## Controlling the density of AlAs (zinc blende) with the pressure

Runs with r2SCAN in GPAW were used to locate the pressure at which the density of AlAs (zinc blende) equals 3.736 g/cm³ to within 0.009 g/cm³. Runs are restricted to the following settings: 0, 1, 2 and 4 GPa.

The first run, at 4 GPa, gives 3.866 g/cm³. So far the value is too high. The next setting follows from the fact that pressure raises the density, which points to 1 GPa. Its result is 3.734 g/cm³. That result is within the tolerance of the target, which ends the search.